Volume per atom of Pb3SeS2 (I4/mmm) as a function of strain along [001] under uniaxial stress: locating a target value

This section determines, by PBEsol calculations in the unnamed plane-wave code, the strain along [001] under uniaxial stress that brings the volume per atom of Pb3SeS2 (I4/mmm) to 26.74 Å³ with a tolerance of 0.02 Å³. It should be borne in mind that the workflow permits runs at 0, +0.5, +1 and +1.5 % alone.

Starting at 0 % yields 26.62 Å³.

It is known that stretching a crystal usually gives it more volume. With the present value too low, the search therefore moves to +0.5 %, which returns 26.73 Å³. This falls within tolerance, so the search is complete after two runs.